Calculations with PBE in VASP 6.6.1 are made, candidate by candidate, to find which of 11 crystals that contain tantalum reaches an effective electron mass of 1.81 mₑ within 0.05 mₑ.

Values of band gap from earlier calculations are available for all candidates. They are given below.

| candidate | structure | band gap (eV) |
|---|---|---|
| Ba2TaAsS6 | R-3 | 0.7 |
| Li2TaNbO6 | P4/m | 2.0 |
| LiTaN2 | R-3m | 1.3 |
| NaLiTaNbSe6 | R3 | 0.6 |
| BaTa2Nb2O11 | R-3m | 2.6 |
| Sc2TaNbO8 | P1 | 2.6 |
| BaCaYTaO6 | F-43m | 3.4 |
| Na2TaNbO6 | Cm | 2.2 |
| KLa2TaO6 | P4mm | 2.1 |
| Mg2TaAlO6 | Fm-3m | 1.6 |
| LuScTa2O8 | P2 | 4.1 |

Among crystals that contain tantalum, a larger band gap has mostly gone with a larger effective electron mass in earlier results. The choice of candidate is guided by this.

The effective electron mass of Ba2TaAsS6, taken first, comes out as 0.17 mₑ.

As the last value lies below the target, LuScTa2O8, with a larger band gap of 4.1 eV, follows. It yields 1.83 mₑ.

This result is close enough to 1.81 mₑ, and the crystal is taken as the one sought. In total, two runs were made.